### Which of the crystals of space group I4/mmm has the desired maximum zone-centre phonon frequency without LO shift

Among 12 crystals of space group I4/mmm, the task is to identify a crystal whose maximum zone-centre phonon frequency without LO shift equals 334.6 cm⁻¹ within 20.0 cm⁻¹. Each candidate in turn is calculated with PBEsol in GPAW. For each candidate, the volume per atom is already known from earlier calculations. These values are listed below.

```
candidate,volume per atom (Å³)
Hf2Cu,18.2
Re2Si,13.4
Re2Pb,18.0
Zr2N2O,17.4
InAu2,18.8
PdIr2,14.2
CdAg2,17.6
ScNi2Ge2,14.7
Cu2CN2,12.0
Ti3MoC4,9.9
Cr2Tl,14.6
ZrCo2Si2,13.2
```

The choice was guided by a trend seen in earlier results for crystals of space group I4/mmm, namely that a larger volume per atom mostly comes with a lower maximum zone-centre phonon frequency without LO shift.

For InAu2, the first candidate, the maximum zone-centre phonon frequency without LO shift is 150.0 cm⁻¹.

As this is below the target, the next candidate is CdAg2, whose volume per atom of 17.6 Å³ is smaller. Its calculation yields 137.1 cm⁻¹.

The calculation for CdAg2 departs from the expected trend and moves away from the target. This indicates that other factors besides the volume per atom play a part. The search continues with the remaining candidates. With the result too low, ScNi2Ge2 is chosen next for its smaller volume per atom of 14.7 Å³. It gives 287.6 cm⁻¹.

A linear estimate from the two most recent results places the target near a volume per atom of 13.8 Å³. Among the crystals left, PdIr2, with 14.2 Å³, is closest and yields 195.4 cm⁻¹.

For PdIr2, the value moved away from the target rather than towards it. The volume per atom therefore does not determine the outcome on its own, and the search goes on. Since the result lies below the target, the next candidate should have a smaller volume per atom. This is Re2Si, with 13.4 Å³, and its calculation gives 343.8 cm⁻¹.

This crystal therefore meets the target of 334.6 cm⁻¹, and no further candidates need to be examined.